Finding a crystal of the desired net spin moment per atom among crystals that contain platinum

In this section, 10 crystals that contain platinum were searched for one with a net spin moment per atom of 1.126 μB to within 0.040 μB. The runs were made one after another with BEEF-vdW in VASP. Values of the mean nearest-neighbour distance, known for each candidate from earlier work, are given in the table below.

```
candidate           mean nearest-neighbour distance (Å)
CoPt3 (Cu3Au type)                               2.7631
Al7CoNi4Pt2 (Pm)                                 2.5204
Fe2NiPt5 (I4/mmm)                                2.7369
Fe2PdPt5 (I4/mmm)                                2.7776
MnFe2Pt5 (I4/mmm)                                2.7589
Ni2Pt (CdI2 type)                                2.5363
Al7Co4NiPt2 (Pm)                                 2.5050
Fe2CoPt5 (I4/mmm)                                2.7424
FeCoPtMo (P4/nmm)                                2.6402
Al7Co5Pt2 (P2/m)                                 2.4989
```

In choosing among the candidates, use was made of earlier results for crystals that contain platinum: those with a larger mean nearest-neighbour distance had mostly shown a larger net spin moment per atom.

1. The search began with Al7Co5Pt2, which gave 0.189 μB.
2. Too low a value led to Fe2NiPt5, whose mean nearest-neighbour distance of 2.7369 Å was larger. The calculation gave 1.148 μB.

This crystal was therefore the one sought, and the search ended after two runs.